Target: a lattice parameter a of 3.7635 Å for Ca2ClF3 (R3m), within 0.0050 Å. To get there, the pressure is changed and each run is calculated in UPET with PET-MAD-S 1.6. We can set up runs at 0, 2, 4 and 6 GPa and at no other setting.

Run 1, at 0 GPa, yields 3.8651 Å. So far the value is too high. Known from physics: pressure usually shortens the lattice parameters. Next run uses 2 GPa and gives 3.8288 Å. On a linear estimate the target lies at about 5.6 GPa. The closest setting that can be run is 6 GPa: 3.7656 Å. Close enough to 3.7635 Å. Stopped after three runs.